Calculations with PET-MAD-S 1.6 in UPET are made, one candidate after another, to find which of 12 crystals that contain tin reaches an elastic constant C13 of 42 GPa within 2 GPa.

For each of the candidates, the volume per atom is already known from previous calculations and is shown below.

| candidate | structure | volume per atom (Å³) |
|---|---|---|
| Ge2SnPb3 | P3m1 | 34.1 |
| SnPbBiAs | R3m | 37.1 |
| CdSnPbSe3 | P3m1 | 26.6 |
| Ge3Sn3P6N2 | P-6 | 23.1 |
| Ba4CdHgSn2 | R-3m | 37.7 |
| SnPbAs2 | P-6m2 | 30.3 |
| MgSn3C4N8 | R-3m | 14.8 |
| Si8GeSnC10 | R3m | 11.1 |
| Hg3Pt2Sn | R3m | 22.5 |
| SnPb4Se5 | I4/mmm | 29.2 |
| Tl2SnAs2S6 | P-3 | 26.1 |
| AuPdSnBi | P3m1 | 23.0 |

For crystals that contain tin, previous results indicate that the elastic constant C13 is mostly lower where the volume per atom is larger. The choice of the next candidate is based on this trend.

The first candidate is Hg3Pt2Sn, for which the elastic constant C13 comes out as 83 GPa. A larger volume per atom is called for, as the last value was too high. For Ba4CdHgSn2, with a volume per atom of 37.7 Å³, the calculation gives 15 GPa. A straight line through the last two results places the target at a volume per atom of about 31.7 Å³. Of the remaining candidates, SnPbAs2 comes nearest (30.3 Å³), and it gives 18 GPa. A smaller volume per atom is called for, as the last value was too low. For AuPdSnBi, with a volume per atom of 23.0 Å³, the calculation gives 66 GPa. A straight line through the preceding two results points to a volume per atom of about 26.6 Å³. The candidate nearest this value is CdSnPbSe3 (26.6 Å³), for which 42 GPa is obtained. This value agrees with the target of 42 GPa within the tolerance, so this crystal is the one sought.